I go through 11 crystals that contain molybdenum one by one, calculating the formation energy with PBEsol in VASP, until one is within 0.1000 eV/atom of -2.1107 eV/atom. The candidates with their known mean atomic mass:

```
candidate   structure  mean atomic mass (u)
MoS3        ReO3 type                  48.0
ZrHfTiMoO8         P2                  45.1
W2MoS9          P-3m1                  62.7
WMoN           I4_1md                  97.9
HfMoO5             C2                  50.6
NaMoO3           R-3c                  33.4
TiVMoSi6           P2                  40.4
TaCo4Mo         P-6m2                  85.4
CrMo7N8          P3m1                  52.2
W3MoSi7Ge          Cm                  76.4
TiVMo            Imma                  64.9
```

For crystals that contain molybdenum, earlier results suggest that the formation energy is mostly higher where the mean atomic mass is higher. I pick candidates on that basis.

First candidate: TiVMoSi6. Its formation energy comes out as -0.6156 eV/atom.

Too high, so next a crystal with a lower mean atomic mass: NaMoO3, at 33.4 u. It gives -2.1371 eV/atom.

This is the crystal I was looking for, and the search ends after two runs.